For BP (wurtzite), the goal is a density of 2.89 g/cm³, with a tolerance of 0.01 g/cm³. The setting to vary is the biaxial strain in the (0001) plane, and each run is a PBEsol calculation in Quantum ESPRESSO. The available runs cover -1, 0, +1 and +2 % and nothing in between.

Starting from 0 %, the calculation gives 3.00 g/cm³.
So far the result is too high, and stretching a crystal usually lowers its density. That points the search toward +1 %, where the value becomes 2.95 g/cm³.
A straight line through the last two runs reaches the target at about +2.2 %. The nearest available setting is +2 %, which gives 2.89 g/cm³.
This lies close enough to the target to end the search.

All of the runs discussed above are gathered here in the order they were performed.

| strain (%) | density (g/cm³) |
|---|---|
| 0 | 3.00 |
| 1 | 2.95 |
| 2 | 2.89 |